At which thickness of a film with (001) faces does the mean nearest-neighbour distance of Sc2Pt (Pnma) come to 2.645 Å, within 0.004 Å? To answer this, PET-MAD-S 1.6 calculations are run in UPET at several settings. No run can be made at settings other than 4.1, 8.3, 12.4 and 16.5 Å.

The starting point is 4.1 Å, and the result there is 2.535 Å. The first run used the setting at one end of the available range, and its result was too low. Only settings on one side of it remain, so the next run uses 12.4 Å, which gives 2.642 Å. This value matches 2.645 Å within the tolerance, which ends the search.